# Searching crystals that contain oxygen for a chosen band gap

We look for a crystal with a band gap of 1.45 eV within 0.20 eV among 9 crystals that contain oxygen. Each candidate gets its own r2SCAN calculation in the unnamed code. Each candidate comes with a known mean atomic mass, listed below.

```
candidate,mean atomic mass (u)
PbTiO3 (cubic perovskite),60.6
HfO2 (P2_12_12),70.2
MgO2H2 (P-3m1),11.7
Mg2SO (P4/mmm),24.2
HfTi3O8 (Pmm2),37.5
SiO2 (Im-3m),20.0
SiO2 (P6_322),20.0
Pb3O4 (Pbam),97.9
Mg5H2O6 (P-3m1),16.9
```

We let earlier results guide the choice: for crystals that contain oxygen, the band gap is mostly smaller where the mean atomic mass is higher. The first candidate is HfTi3O8, and its band gap comes out as 3.28 eV. The value lies above the target, so the next candidate has a higher mean atomic mass: HfO2 at 70.2 u, giving 4.72 eV. The rule of thumb fails for HfO2: its result moves away from the target. The mean atomic mass is not all that counts, and the search continues. We need a higher mean atomic mass and take Pb3O4, with 97.9 u. It returns 1.35 eV. With this the target 1.45 eV is reached, and this crystal is our answer. The search uses three runs.